### Selecting a crystal by Debye temperature among crystals of space group P31m that contain sulfur

We seek, among 11 crystals of space group P31m that contain sulfur, one whose Debye temperature is 157.47 K within 6.00 K, calculating the Debye temperature of one candidate at a time with PBEsol in VASP.

The table lists the mean nearest-neighbour distance of each candidate as obtained in earlier calculations.

```
candidate      mean nearest-neighbour distance (Å)
Zn6Se5S                                       2.39
Al2GaAg3S6                                    2.40
Zn6TeS5                                       2.34
Zn3Be3TeSe3S2                                 2.24
AlGa2Ag3S6                                    2.40
Zn3Be3Te2Se3S                                 2.30
MgZn3Cd2S6                                    2.37
Mg3Zn2CdSe3S3                                 2.41
Hg6TeS5                                       2.57
Zn3SiGe2C3S3                                  2.05
Cd6TeS5                                       2.55
```

The choice is guided by earlier results for crystals of space group P31m that contain sulfur, in which those with a larger mean nearest-neighbour distance mostly have a lower Debye temperature. First, Mg3Zn2CdSe3S3. Result: 262.42 K. Too high. Next candidate, larger in mean nearest-neighbour distance: Hg6TeS5 (2.57 Å), with 155.77 K. The target is 157.47 K, and this crystal meets it. Total: two runs.